Here we want to know what biaxial strain in the (0001) plane brings the Young's modulus of MgGeN2 (R3m) to 184.28 GPa, within a tolerance of 0.60 GPa. Each step is a calculation with PBEsol using Quantum ESPRESSO 7.5. Before you choose, check which settings are available. The calculations exist only for -1.5, -0.75, 0, +0.75 and +1.5 %.

The first calculation, at 0 %, gives 179.65 GPa. The value is too low. To learn which way to move, we need a second point, so we run at +0.75 % and get 176.40 GPa.

Next, we draw a straight line through the last two points. It meets the target near -1.07 %, so we run at -0.75 %, the closest setting, and get 182.24 GPa. A straight line through the last two runs reaches the target at about -1.27 %. The nearest available setting is -1.5 %, which gives 184.21 GPa. We are now within the tolerance, which ends the search after four runs.